This entry records the search for the strain along [100] under uniaxial stress at which the mean nearest-neighbour distance of Ba2VFeO6 (Pmm2) reaches 2.042 Å, within 0.001 Å. Each run is a PBEsol calculation performed in GPAW 26.7.0. Calculations are available only at the following settings: -2.4, -1.6, -0.8 and 0 %.

The initial setting is -2.4 %, and the corresponding result is 2.026 Å. So far the result is too low. It is known that stretching a crystal usually moves its atoms apart. The search therefore moves to -1.6 %, which yields 2.032 Å. A straight line through the last two runs reaches the target at about -0.27 %. The nearest available setting is 0 %, which gives 2.042 Å. With this result inside the tolerance, the search is complete after three runs.